Which of 10 crystals of four elements has an effective electron mass of 0.554 mₑ, within 0.020 mₑ? The effective electron mass is calculated for one candidate at a time with r2SCAN in VASP 6.6.1. The crystal structures were relaxed with LDA before these calculations. Earlier calculations give the following values of band gap for the candidates.

\begin{tabular}{lr}
\hline
candidate & band gap (eV) \\
\hline
Sr2HfTiO6 (P4/m) & 3.0 \\
YAlAsP (R3m) & 1.6 \\
YSc3InN5 (Cm) & 1.1 \\
MgZn2CdO4 (Pmm2) & 1.3 \\
La2HfPbO6 (P2\_1/c) & 3.1 \\
Zn2SiGeP4 (I-4) & 1.3 \\
ScInSi2O7 (C2) & 4.5 \\
LuAl2BiO6 (P4/mmm) & 3.1 \\
Mg6ZnCdS8 (Cmmm) & 1.5 \\
YSc2AlN4 (Pmmm) & 0.6 \\
\hline
\end{tabular}

For crystals of four elements, earlier results point to a trend: a larger band gap mostly comes with a larger effective electron mass. The choice of candidates follows it.

A first calculation, for LuAl2BiO6, yields an effective electron mass of 0.358 mₑ.

The next candidate, ScInSi2O7, has a larger band gap (4.5 eV), as the last result was too low. It gives 0.542 mₑ.

This is the crystal that was looked for, and the search ends here.